Using SevenNet-0 in SevenNet 0.13.0, we calculate the shear modulus of 16 crystals that contain molybdenum one by one until a value of 36 GPa, within 3 GPa, is found. For each candidate, the mean nearest-neighbour distance from earlier calculations is given below.

```
candidate         mean nearest-neighbour distance (Å)
TiMoC (P3m1)                                    2.104
HfMo3N4 (P-3m1)                                 2.201
GaMo4P2C (P-3m1)                                2.348
CoCuMo2 (P4/mmm)                                2.608
TaWMo2P4 (Cm)                                   2.453
VW2MoC4 (Pmm2)                                  2.170
Hf2MoCN2 (P-3m1)                                2.241
CrMoC2 (P-3m1)                                  2.122
CrMoO6 (P4/mmm)                                 1.871
CrMoN2 (P3m1)                                   2.064
MoC (rock salt)                                 2.189
W2MoSi6 (Immm)                                  2.611
ReMoO6 (P4mm)                                   1.822
Nb2V2WMo (C2/m)                                 2.684
NbIr6Mo (P-6m2)                                 2.724
Ta3Mo2 (R-3m)                                   2.765
```

Earlier results for crystals that contain molybdenum link a larger mean nearest-neighbour distance to a lower shear modulus in most cases, and the candidates are chosen accordingly. As the first candidate, NbIr6Mo has a shear modulus of 74 GPa. This is above the target, so a crystal with a larger mean nearest-neighbour distance is next: Ta3Mo2, with 2.765 Å. It gives 34 GPa. It is the crystal that was looked for, and the search ends here.